The volume per atom of Ti2AlN (P6_3/mmc) depends on the biaxial strain in the (0001) plane. The aim is a value of 12.76 Å³, within 0.03 Å³. The runs use PET-MAD-S 1.6 in UPET 0.3.1. Calculations are available only at -3, -2, -1 and 0 %.

The starting point is 0 %. There the value is 13.15 Å³. A result that is too high calls for a change of setting. The change is chosen because stretching a crystal usually gives it more volume. −1 % is taken next. It yields 12.96 Å³.

A linear estimate gives about −2.1 %. The run is made at −2 %, as close as the settings allow. The result is 12.77 Å³. The result matches the target of 12.76 Å³ within the tolerance. No further run is needed.